Calculations with PBE in the unnamed code are run on 11 crystals of space group P3m1, one after the other, until one has a maximum zone-centre phonon frequency without LO shift of 656.3 cm⁻¹ within 10.0 cm⁻¹. Earlier calculations give the bulk modulus for each candidate. These values are listed below.

```
candidate	bulk modulus (GPa)
ZnSiN2	166.61
SiGe4Sn	57.05
AlGaIn2Sb4	41.01
Be2CdHgS4	63.41
SiPb3Se	19.69
ZnCd5SeS5	52.90
Sc2GaN3	137.82
YAlInN3	175.91
AlInSbN	63.41
YAlP2	60.09
SiGe11	61.15
```

The choice is guided by earlier results for crystals of space group P3m1. In these, the maximum zone-centre phonon frequency without LO shift is mostly higher where the bulk modulus is higher.

First candidate: ZnCd5SeS5. Result: 284.4 cm⁻¹. The result falls short of the target. We move to Sc2GaN3, with a higher bulk modulus of 137.82 GPa, and get 651.3 cm⁻¹. This is the crystal sought. The search ends after two runs.